### Tuning the lattice parameter a of Al2Cu (I4/mcm) by varying the share of Al replaced by Sb

We look for the share of Al replaced by Sb that brings the lattice parameter a of Al2Cu (I4/mcm) to 6.0613 Å, with a tolerance of 0.0070 Å, using MACE-MPA-0 calculations in MACE. The runs are restricted to 0, 3.12, 6.25 and 25 %, and no other settings can be used.

A first run at 3.12 % yields 6.0737 Å. That value is too high, but a single run does not show in which direction to move. A second run at 25 % gives 6.3047 Å. The value moved away from the target. Trying 0 %, on the other side, gives 6.0393 Å. Between 0 % and 3.12 % the result passes through 6.0613 Å, but neither setting gives a value within the tolerance. The nearer one is 3.12 %, with 6.0737 Å. On a straight line between the two results, the target would sit at approximately 2.0 %.